Search over biaxial strain in the (001) plane for a target volume per atom of TiFe2Sn (Heusler)

The target was a volume per atom of 13.518 Å³, within 0.020 Å³, for TiFe2Sn (Heusler), to be reached by choosing the biaxial strain in the (001) plane. The calculations were done with r2SCAN in GPAW. The calculations could be set up only at the following settings: -2.4, -1.6, -0.8 and 0 %.

The first run, at -1.6 %, gave 13.240 Å³. The last value was too low. The next setting, -0.8 %, was taken from the side indicated by the fact that stretching a crystal usually gives it more volume, and the run gave 13.377 Å³.

From the last two runs, a linear estimate placed the target near +0.02 %. The closest setting that could be used was 0 %, where the value was 13.521 Å³. Since this lay within the tolerance, the search was complete.

The table below gives the full list of runs described above, ordered as they were made.

\begin{tabular}{lr}
\hline
strain (\%) & volume per atom (Å³) \\
\hline
-1.6 & 13.240 \\
-0.8 & 13.377 \\
0 & 13.521 \\
\hline
\end{tabular}